## Identifying a crystal with a chosen formation energy among crystals that contain titanium

Which of 11 crystals that contain titanium has a formation energy of -1.31 eV/atom, within 0.10 eV/atom? We calculate the formation energy one candidate at a time with LAK in VASP. The candidates and their volume per atom, as obtained in earlier calculations, are:

| candidate | volume per atom (Å³) |
|---|---|
| HfTi4NbN6 (P3m1) | 10.400 |
| NaLaTi2O6 (P4/mmm) | 11.988 |
| BaTiS3 (P3m1) | 24.570 |
| Ti2N (P-31m) | 12.577 |
| Ca2TiSnO6 (Fm-3m) | 12.419 |
| TiNbSi4 (Amm2) | 14.721 |
| TiNiSi2 (P4/mmm) | 12.846 |
| TiGeN2O (Cc) | 15.914 |
| Ti3NiSi8 (Pm-3m) | 16.765 |
| TiAlAu (half-Heusler) | 19.094 |
| HfTiN2 (P4/mmm) | 10.877 |

Earlier results for crystals that contain titanium show that a larger volume per atom mostly goes with a higher formation energy, which guides the choice of candidates.

1. The first candidate is Ca2TiSnO6, with a formation energy of -2.92 eV/atom.
2. This is too low, so a crystal with a larger volume per atom follows: TiAlAu, with 19.094 Å³. It gives -0.42 eV/atom.
3. A linear estimate from the last two results places the target near a volume per atom of 16.718 Å³. The closest remaining candidate, Ti3NiSi8 at 16.765 Å³, yields 0.02 eV/atom.
4. The result for Ti3NiSi8 moved away from the target, against the rule of thumb, so volume per atom does not account for everything. To lower the result, the search moves to a smaller volume per atom with Ti2N (12.577 Å³), which gives -1.31 eV/atom.

No further candidates need to be examined, since this crystal meets the tolerance.